Which of 13 crystals that contain carbon gives a density of 5.37 g/cm³? We accept results within 0.40 g/cm³. Calculations use PBEsol in VASP 6.6.1, one candidate at a time. The mean atomic mass is already known for every candidate. It is listed below.

```
candidate    structure  mean atomic mass (u)
Y3CF5            P-62m                    42
Si8SnC             R3m                    36
Ti4AlInC2        P-6m2                    45
TiTaNbC3         P-3m1                    60
GePbC2           P-4m2                    76
Si12GeC3            Pm                    28
SiC          NiAs type                    20
Hf6TaC4N3          R3m                    96
SiC               Amm2                    20
Mg2Co3Pt3C2      P-4m2                    83
Hf6AlSiC4        P-6m2                    98
Si14GeC          P-42m                    30
Ta2WMoC4          Pmm2                    86
```

For crystals that contain carbon, earlier results link mean atomic mass and density. A higher mean atomic mass usually means a higher density. The choice follows that link.

First up is Y3CF5, with a density of 4.86 g/cm³. Below target. The next choice is TiTaNbC3, with a higher mean atomic mass of 60 u. Its result is 9.30 g/cm³. A straight line through the last two points hits the target near a mean atomic mass of 44 u. The best remaining match is Ti4AlInC2, at 45 u. Its result is 5.24 g/cm³. This is the crystal the search was after. It took three runs to find it.